The question was at which isotropic strain ZnS (zinc blende) would have a width of the top valence band of 3.19 eV, to within 0.02 eV. Calculations with LDA in the unnamed code were used to answer it. Runs were possible only at the settings -3, -2.5, -2, -1.5, -1, -0.5, 0, +0.5, +1 and +3 %, so the calculations were limited to these values.

At -2 %, the first calculation gave 3.27 eV. The value was above the target. Since one run could not show the direction, a second run was made at +0.5 %, which gave 2.95 eV. From a straight line through the two most recent runs, the target lay at about -1.37 %. The next run was made at -1.5 %, the nearest available setting, and gave 3.20 eV. The result was within the tolerance, and the search ended here after three runs.